# A search among crystals that contain ruthenium for a prescribed volume per atom

Among 13 crystals that contain ruthenium, one with a volume per atom within 0.200 Å³ of 14.619 Å³ is sought. Calculations are performed with PET-OMAD-S in UPET for a single candidate at a time.

The mean atomic mass of each candidate is already known and is listed below.

```
candidate,structure,mean atomic mass (u)
TiRu,CsCl type,74.5
InRuPb,Imma,141.0
Ru2Mo,cubic Laves,99.4
HfRu,CsCl type,139.8
Nb4AlRuC2,P-3m1,65.5
AlGaNiRu,P4mm,64.1
TiNi2RuSi8,Cmmm,40.9
Al2Ru,Fddd,51.7
RuWGe2,Heusler,107.5
Ga3Ru,P4_2/mnm,77.6
CuRu,WC type,82.3
RuRe,R-3m,143.6
Al2CuRu,Cmme,54.6
```

Among crystals that contain ruthenium, a higher mean atomic mass has in earlier results mostly gone with a larger volume per atom, and the selection is guided accordingly. The first calculation, for Nb4AlRuC2, gives 13.923 Å³. As the result falls short of the target, the next candidate should have a higher mean atomic mass. TiRu, at 74.5 u, is chosen and yields 14.105 Å³. A linear estimate from the two latest results gives a mean atomic mass of approximately 99.9 u. Of the candidates not yet calculated, Ru2Mo lies nearest at 99.4 u, and it yields 14.521 Å³. This crystal therefore meets the target of 14.619 Å³, and the search concludes after three runs.